The question addressed was at which thickness of a film with (001) faces the density of states near the Fermi level of HfSi (Pnma) attains 0.606 states/eV per atom, within 0.006 states/eV per atom. It was answered by PBEsol calculations performed with GPAW 26.7.0. Only the settings 7.8, 10.4, 13 and 15.6 Å can be used for the runs.

The first run, at 10.4 Å, gave 0.624 states/eV per atom.
With the value above the target and only one run available, a second point was required. At 15.6 Å, 0.549 states/eV per atom was obtained.
Since the target is bracketed by the runs at 10.4 Å and 15.6 Å, 13 Å was chosen as an intermediate setting. It yielded 0.609 states/eV per atom.
The target of 0.606 states/eV per atom is thus met within the tolerance, and the search is ended after three runs.